Out of 11 crystals of space group R3m that contain tellurium, which has a volume per atom of 29.6 Å³, within 0.3 Å³? I computed candidates one after another with rev-vdW-DF2 in VASP.

Each candidate's mean atomic mass is known in advance:

| candidate | mean atomic mass (u) |
|---|---|
| Sc2GeTe2Se2 | 82 |
| Zn2SnSb2Te6 | 114 |
| ScGe3BiTe6 | 112 |
| ZnTe2C | 83 |
| CdSnPbTe4 | 136 |
| CdTe2C | 95 |
| NiSn3Te4 | 116 |
| Ge3Sb2Te4Se2 | 103 |
| GaGe2BiTe5 | 118 |
| ScSnBiTe4 | 126 |
| HgTe2C | 117 |

Going by past results for crystals of space group R3m that contain tellurium, those with a higher mean atomic mass mostly show a larger volume per atom, and the candidate is chosen accordingly. Sc2GeTe2Se2 goes first and gives a volume per atom of 27.1 Å³. As the value fell short of the target, CdTe2C, whose mean atomic mass is higher at 95 u, was calculated next and gave 24.1 Å³. CdTe2C breaks the rule of thumb and moves away from the target. The mean atomic mass isn't everything. As the value fell short of the target, GaGe2BiTe5, whose mean atomic mass is higher at 118 u, was calculated next and gave 29.5 Å³. That is the one, so no further candidates need to be checked.